## NaIO4 (I4_1/a): the pressure required for a given density

It was to be found at which pressure the density of NaIO4 (I4_1/a) comes to 4.560 g/cm³, within 0.050 g/cm³. For this, calculations were run with PBE in VASP 6.6.1. Calculations are restricted to the settings 0, 3, 6 and 12 GPa, and no others can be run.

A value of 3.943 g/cm³ was obtained from the first run, at 0 GPa.

It is known that pressure raises the density. With the current value too low, the search was therefore moved to 3 GPa, where 4.317 g/cm³ was found.

A straight line through the last two runs reaches the target at about 4.9 GPa. The nearest available setting, 6 GPa, was run next and gave 4.585 g/cm³.

The tolerance is met by this value, so the search was concluded.